Controlling the volume per atom of HfMoN2 (P-6m2) through the biaxial strain in the (0001) plane

A search was made for the biaxial strain in the (0001) plane at which the volume per atom of HfMoN2 (P-6m2) equals 11.917 Å³ to within 0.040 Å³, using PBE as implemented in VASP 6.6.1. Calculations are available only at -4.5, -3, -1.5 and 0 %, so the search is confined to these settings.

The search begins at 0 %, where the value is 12.705 Å³. It is known that stretching a crystal usually gives it more volume. As the result so far was too high, the search continued with -1.5 %, yielding 12.414 Å³. The straight line connecting the two latest results crosses the target at about -4.1 %, and the nearest available choice, -4.5 %, gives 11.906 Å³. This is close enough to the target of 11.917 Å³, and the search ended after three runs.